# Searching crystals of four elements for a target bulk modulus

Using UPET 0.3.1 with PET-OMAD-S+D3(BJ), bulk modulus is calculated candidate by candidate to find which of 9 crystals of four elements reaches 42.9 GPa within 3.0 GPa.

Previously calculated values of the volume per atom for all candidates are collected in the table that follows.

```
candidate            volume per atom (Å³)
Al2Ga3As2P3 (R3m)                  20.643
Al5GaP4N2 (Cm)                     16.173
LiInW2O8 (P2)                      11.353
GaInB2N4 (P-42m)                    9.031
MgZn3Cd4Te8 (I-4m2)                30.491
Zn5Te2Se2S (R3m)                   23.107
Ga5SbAs2P2 (Cm)                    21.892
ScSbTe2Se (P2_1/m)                 26.990
SrCaAsBr (P4/mmm)                  27.041
```

Within crystals of four elements, previous results link a larger volume per atom mostly to a lower bulk modulus. The next candidate is chosen with this in mind.

1. The first candidate, Ga5SbAs2P2, gives a bulk modulus of 71.3 GPa.
2. Next is ScSbTe2Se, whose volume per atom of 26.990 Å³ is larger. Its result is 40.8 GPa.

Matching the target of 42.9 GPa, this crystal is the one sought, found after two runs.